The target is a band gap of 3.703 eV for GeO2 (rutile), within 0.010 eV, and the variable to adjust is the thickness of a film with (100) faces. Each run was a calculation with HSE06 in VASP. The geometries come from an earlier relaxation with PBE. For this part of the report, the only settings that could be modelled were 4.5, 6.7, 9 and 11.2 Å.

The first run, at 11.2 Å, gives 3.546 eV. The first run used the setting at one end of the available range, and the value it gave was too low. This meant that only the settings on one side of it were left to try, so the next run used 9 Å, which gave 3.701 eV. This is within the tolerance, so the search ended here.